Search over pressure for BP (zinc blende). Goal: lattice parameter a 4.4330 Å ± 0.0070 Å. Each run uses SevenNet-l3i5+D3(BJ) in SevenNet. The available settings are limited to 0, 5, 10 and 20 GPa.

The search begins at 5 GPa, with a result of 4.4508 Å. The value is too high. Since pressure usually shortens the lattice parameters, the next setting is 20 GPa, which gives 4.3573 Å. By a linear estimate the target lies at about 7.9 GPa. The next run is at the nearest available setting, 10 GPa: 4.4141 Å. The search stops with no accepted setting. The results for 5 GPa and 10 GPa, which are neighbouring settings, enclose the target of 4.4330 Å, but both miss the tolerance. 5 GPa gives the nearest value, 4.4508 Å. A linear estimate places the target near 7.4 GPa.